For SiO2 (P4_12_12), which strain along [001] under uniaxial stress gives a volume per atom of 15.21 Å³? Within 0.01 Å³ is close enough. Calculations with Tersoff in LAMMPS will tell. Bear in mind that the runs are limited to -1.5, -1, -0.5 and 0 %.

Run one, at −0.5 %, returns 15.26 Å³. The result so far is too high. Physics gives a guide here: stretching a crystal usually gives it more volume. Following it, we choose −1 % and obtain 15.21 Å³. That lies within the tolerance. The search is complete after two runs.